Target: a bulk modulus of 35.21 GPa, within 0.50 GPa. Candidates: 13 crystals of space group C2/m that contain sulfur. Method: SevenNet-l3i5+D3(BJ) in SevenNet 0.13.0, one calculation at a time. The table lists the volume per atom of each candidate. The values come from earlier calculations.

| candidate | volume per atom (Å³) |
|---|---|
| PtSn2Se2S4 | 21.60 |
| ZrHf2S6 | 21.79 |
| Cd3Bi2S2Cl8 | 26.23 |
| ZrSn3S8 | 22.23 |
| Hg3Sb2S2Cl8 | 26.46 |
| SbAsTe2S | 26.54 |
| Ga3SeS2 | 22.58 |
| Mg3Bi2S2Cl8 | 24.55 |
| Zr2Hf3S10 | 21.81 |
| Zn3Bi2S2Cl8 | 23.89 |
| Li2YBiS4 | 20.03 |
| Hg3Bi2S2Cl8 | 26.72 |
| Hf2SnS6 | 21.88 |

Among crystals of space group C2/m that contain sulfur, earlier results link the two properties. When the volume per atom is larger, the bulk modulus is mostly lower. The choice follows this.

For PtSn2Se2S4, the first candidate, the calculation gives 37.82 GPa. Since the result is too high, the next candidate has a larger volume per atom. This is Ga3SeS2, with 22.58 Å³. Its result: 38.45 GPa. For Ga3SeS2 the value went the wrong way. The rule of thumb failed here. The volume per atom is not the only factor. The search continues. Since the result is too high, the next candidate has a larger volume per atom. This is Zn3Bi2S2Cl8, with 23.89 Å³. Its result: 35.69 GPa. This is the crystal that was sought.